At which biaxial strain in the (0001) plane does the density of ZnCdSe2 (P3m1) come to 5.420 g/cm³, within 0.005 g/cm³? We find out with PET-MAD-S 1.6 in UPET. We can run the calculation only at -0.5, 0, +0.5 and +1 %.

We begin with +1 %. This gives 5.354 g/cm³. Physics points the way here: stretching a crystal usually lowers its density. With the value too low, we pick +0.5 %. The result is 5.389 g/cm³. The last two runs give a linear estimate of about +0.06 %. We choose 0 %, the closest setting, and find 5.423 g/cm³. The result is within the tolerance, so no further run is needed.